## Which biaxial strain in the (001) plane gives NaLaZr2O6 (I-42m) the wanted mean nearest-neighbour distance

The task was to set the biaxial strain in the (001) plane so that NaLaZr2O6 (I-42m) had a mean nearest-neighbour distance of 2.1577 Å, within 0.0010 Å. Calculations with PET-MAD-S 1.6+D3(BJ) in UPET answered it. The available settings were -2, -1, 0, +1 and +2 %. No others could be used.

A first run at 0 % came out at 2.1740 Å. Stretching a crystal usually moves its atoms apart. The value so far was too high, so this fixed the side to search. We ran −1 % and obtained 2.1656 Å. A straight line through the last two runs reached the target at about −1.9 %. The nearest available setting was −2 %. It gave 2.1572 Å. That fell within the tolerance. No further run was needed.